A target band gap among crystals that contain aluminium

Using VASP and r2SCAN+D3(BJ), the band gap of 15 crystals that contain aluminium is calculated one candidate at a time until a value of 0.45 eV within 0.08 eV is found. Structural relaxation had been carried out separately, with PBEsol, prior to these calculations.

Each candidate is listed below with its known mean atomic mass.

```json
[
  {"candidate": "AlGa2PN2", "structure": "P3m1", "mean atomic mass (u)": 37.6},
  {"candidate": "AlGa2SbAs2", "structure": "P3m1", "mean atomic mass (u)": 73.0},
  {"candidate": "GaAlSb2", "structure": "Pmc2_1", "mean atomic mass (u)": 85.1},
  {"candidate": "AlIn2N3", "structure": "Cmc2_1", "mean atomic mass (u)": 49.8},
  {"candidate": "AlAs", "structure": "wurtzite", "mean atomic mass (u)": 51.0},
  {"candidate": "AlIn3Sb2As2", "structure": "Fmm2", "mean atomic mass (u)": 95.6},
  {"candidate": "Al2SbP", "structure": "P3m1", "mean atomic mass (u)": 51.7},
  {"candidate": "Al2O3", "structure": "R-3c", "mean atomic mass (u)": 20.4},
  {"candidate": "Al3Ga3Sb2As2P2", "structure": "Pc", "mean atomic mass (u)": 62.1},
  {"candidate": "AlInP2", "structure": "Pmc2_1", "mean atomic mass (u)": 50.9},
  {"candidate": "AlIn2Sb2P", "structure": "I-4m2", "mean atomic mass (u)": 88.5},
  {"candidate": "AlInSbAs", "structure": "P3m1", "mean atomic mass (u)": 84.6},
  {"candidate": "Al2CS", "structure": "P3m1", "mean atomic mass (u)": 24.5},
  {"candidate": "AlInBiP", "structure": "Pmm2", "mean atomic mass (u)": 95.4},
  {"candidate": "AlHgO2", "structure": "R-3m", "mean atomic mass (u)": 64.9}
]
```

For crystals that contain aluminium, earlier results indicate that the band gap is mostly smaller where the mean atomic mass is higher. Candidates are chosen accordingly.

1. A value of 2.12 eV is calculated for the first candidate, AlAs.
2. As the last value lies above the target, AlGa2SbAs2, with a higher mean atomic mass of 73.0 u, follows. It yields 0.22 eV.
3. A straight line through the last two results puts the target at a mean atomic mass of about 70.3 u. Of the remaining candidates, AlHgO2 comes nearest (64.9 u) and gives 0.00 eV.
4. A step away from the target is seen for AlHgO2, against the rule of thumb. The mean atomic mass is thus not all that matters. The search is resumed. As the last value lies below the target, Al3Ga3Sb2As2P2, with a lower mean atomic mass of 62.1 u, follows. It yields 0.46 eV.

This crystal is therefore the one sought, and the search ends after four runs.